At which biaxial strain in the (010) plane does the volume per atom of TaNbN2 (C2) come to 11.701 Å³, within 0.020 Å³? This question is answered here with PBE calculations in VASP 6.6.1. Only the settings -1, -0.5, 0, +0.5 and +1 % were available for the runs.

Starting at 0 %, the calculation returns 11.545 Å³. It is known that stretching a crystal usually gives it more volume. As the current value was too low, this pointed towards +0.5 %, and that run returned 11.621 Å³.

From a linear estimate based on the last two runs, the target should be reached at about +1.03 %. Running at the nearest available setting, +1 %, gives 11.696 Å³. Finally, +1 % gives 11.696 Å³, meeting the target of 11.701 Å³ after three runs.